Searching crystals that contain rhodium for a target mean nearest-neighbour distance

The task is to find, among 9 crystals that contain rhodium, one with a mean nearest-neighbour distance of 2.090 Å ± 0.020 Å. Candidates are calculated one by one with PET-OMat-S+D3(BJ) in UPET 0.3.1.

The candidates and their known mean atomic mass are as follows:

| candidate | mean atomic mass (u) |
|---|---|
| RhSb2 (P2_1/c) | 115.5 |
| CoRh2O4 (spinel) | 47.0 |
| CeRhAs (Pnma) | 106.0 |
| MgRh2O4 (spinel) | 42.0 |
| ZnRh2O4 (spinel) | 47.9 |
| CdRh2O4 (spinel) | 54.6 |
| Rh2O3 (R-3c) | 50.8 |
| CaRh2O4 (spinel) | 44.3 |
| RhSb3 (Im-3) | 117.0 |

In crystals that contain rhodium, mean atomic mass and mean nearest-neighbour distance mostly rise together, according to earlier results. So a higher mean atomic mass points to a larger mean nearest-neighbour distance. This guides the choice.

The search starts with Rh2O3. The result is 2.034 Å. The value is too low. So the next pick is CdRh2O4, whose mean atomic mass is higher, at 54.6 u. It gives 2.078 Å. This crystal matches the target. The search ends after two runs.